Runs with PBEsol in VASP 6.6.1 were carried out on ZrHfNb2N4 (P2/m) to find the biaxial strain in the (001) plane that gives a mean nearest-neighbour distance of 2.214 Å, within 0.001 Å. Only the settings -1.6, -0.8, 0, +0.8 and +1.6 % are available for the runs.

A first run was made at +1.6 %, giving 2.229 Å. It is known that stretching a crystal usually moves its atoms apart. As the current value is too high, 0 % is chosen for the next run, and a value of 2.216 Å is obtained.

Since the last step moved in the right direction but fell short, a run further on, at −0.8 %, was made and gave 2.210 Å. The target of 2.214 Å lies between the results for −0.8 % and 0 %, which are neighbouring settings, but neither result is within the tolerance. The closest result, 2.216 Å, is obtained with 0 %. A straight line between the two results reaches the target at about −0.27 %.